From a set of 11 crystals of space group R-3 that contain oxygen, a crystal with a mean nearest-neighbour distance of 2.16 Å, within 0.01 Å, is to be found by successive r2SCAN calculations with VASP. The mean atomic mass of each candidate, known beforehand, is listed below.

| candidate | mean atomic mass (u) |
|---|---|
| NaTaO3 | 50.39 |
| TaPb2BiO6 | 90.03 |
| ScFeBi2O6 | 61.48 |
| CsAlC2O6 | 27.99 |
| LuScO3 | 53.58 |
| MnFeBi2O6 | 62.47 |
| NaSc2FeO6 | 26.47 |
| La2ScFeO6 | 47.46 |
| La2O3 | 65.16 |
| VAuO3 | 59.18 |
| CdTiO3 | 41.65 |

Among crystals of space group R-3 that contain oxygen, a larger mean nearest-neighbour distance has mostly been found together with a higher mean atomic mass in earlier work. The selection is guided accordingly.

Calculation of the first candidate, La2ScFeO6, gives 2.10 Å. As the result is too low, LuScO3 is calculated next, its mean atomic mass of 53.58 u being higher. It yields 2.11 Å. From a straight line through the two most recent results, a mean atomic mass of about 84.18 u is expected to meet the target. TaPb2BiO6 (90.03 u) comes closest among those left and gives 2.15 Å. This crystal is therefore the one sought, and the search was ended after three runs.